### Finding the pressure that gives InCuSn (P4mm) a chosen lattice parameter c

The task is to find the pressure at which InCuSn (P4mm) has a lattice parameter c of 11.83 Å, to within 0.01 Å. The calculations use PBEsol in SIESTA 5.4.2. Only the following settings are available for runs: 0, 1, 2 and 4 GPa.

A first calculation at 1 GPa yields 11.98 Å. The value so far is too high. Since pressure usually shortens the lattice parameters, the next setting should be 4 GPa. The run at 4 GPa gives 11.83 Å. We have reached the target of 11.83 Å within the tolerance, which ends the search.